This page tracks a search for the biaxial strain in the (001) plane that brings the density of GaIn5As6 (Cm) to 5.456 g/cm³ within 0.010 g/cm³, with each run done in SIESTA 5.4.2 at the AM05 level. The settings open to us are 0, +1.2, +2.4 and +3.6 %, and no runs are possible in between.

Starting from +3.6 %, the result is 5.181 g/cm³. Our current value is too low. Physics points the way here: stretching a crystal usually lowers its density. Following that, we moved to +2.4 % and obtained 5.269 g/cm³. Drawing a straight line through the last two results puts the target near −0.2 %, so we run at 0 %, the closest setting available, and get 5.450 g/cm³. The result is within the tolerance, which completes the search after three runs.